Matching a target maximum zone-centre phonon frequency without LO shift within crystals of space group C2 that contain sulfur

We search among 9 crystals of space group C2 that contain sulfur for a crystal with a maximum zone-centre phonon frequency without LO shift of 224.0 cm⁻¹, within 4.0 cm⁻¹. We calculate the maximum zone-centre phonon frequency without LO shift for one candidate at a time with MACE-MPA-0 in MACE.

The following table gives the known mean atomic mass of each candidate.

| candidate | mean atomic mass (u) |
|---|---|
| Ge6Te3Se2S | 84 |
| Al2Ag2SeS3 | 56 |
| Al2Au2SeS3 | 78 |
| Cu2GePbSe2S2 | 79 |
| MgCu2GeSe2S2 | 56 |
| Al2Cu2SeS3 | 45 |
| MgZn4CdS6 | 49 |
| ZnCu2SiSe2S2 | 55 |
| Li2Al2SeS3 | 30 |

The choice of candidates follows a trend seen in earlier results for crystals of space group C2 that contain sulfur. In these, a higher mean atomic mass usually comes with a lower maximum zone-centre phonon frequency without LO shift.

The first candidate is Cu2GePbSe2S2, whose maximum zone-centre phonon frequency without LO shift comes out at 328.9 cm⁻¹.

Since the result is too high, the next candidate has a higher mean atomic mass. Ge6Te3Se2S (84 u) gives 226.1 cm⁻¹.

The crystal thus meets the target of 224.0 cm⁻¹, and no further candidate is needed.